The aim is to identify, among 16 films that contain sulfur, one with an electron affinity of 3.7 eV (within 0.1 eV), calculating candidates one after another with PBEsol in SIESTA. Structural relaxation had been carried out separately with PBE, prior to the calculations reported here.

The band gap of each candidate, known from earlier calculations, is listed in the following table.

```
candidate         crystal structure                     film  band gap (eV)
AlCuS2(110)                   I-42d                    7.5 Å          1.823
ZnCdSeS(11-20)                 P3m1                    4.1 Å          2.803
MgBe2Pb2S5(100)                C2/m                    6.4 Å          0.656
SrMgS2(001)                       –  12 Å, Mg at the surface          1.764
SrS(001)                          –  12 Å, Sr at the surface          2.544
Ge4Se5S3(100)                    C2                   10.2 Å          1.258
Ag2GeS3(010)                 Cmc2_1                   10.6 Å          1.014
Ga2S3(010)                       Cc                   13.1 Å          1.716
Mg2SeS(11-20)                  P3m1                   10.3 Å          2.962
Zn4CdSeS4(11-20)                R3m                    5.9 Å          2.398
Sn2PbS3(10-10)                P-3m1                   10.8 Å          0.418
Pb3Se2S(11-20)                P-3m1                    4.3 Å          1.647
CdSnS3(11-20)                   R-3                    9.9 Å          1.189
BaSrS2(001)                       –  12 Å, Ba at the surface          2.184
CsGaS2(001)                    C2/c                    5.5 Å          3.064
ZrTiS4(010)                  P2_1/m                    5.6 Å          0.538
```

Since, for films that contain sulfur, a larger band gap has mostly been found together with a smaller electron affinity, this trend served as a guide for the choice.

1. The first candidate is Mg2SeS(11-20), with a calculated electron affinity of 3.1 eV.
2. Since the value is below the target, the next choice is SrS(001), whose band gap is smaller at 2.544 eV. The result is 1.6 eV.
3. This step, to SrS(001), took the result away from the target despite the rule of thumb, and the band gap is therefore not all that matters. Since the value falls short, a candidate with a smaller band gap comes next. That is CdSnS3(11-20) (1.189 eV), which gives 5.2 eV.
4. The linear estimate based on the last two results is a band gap of about 1.754 eV. Of the candidates not yet calculated, SrMgS2(001) (1.764 eV) lies nearest and yields 4.1 eV.
5. A linear estimate from the last two results places the target near a band gap of 1.973 eV, so AlCuS2(110), at 1.823 eV the closest among those left, is calculated next. It yields 3.7 eV.

This crystal is therefore the one sought, and the search ends here.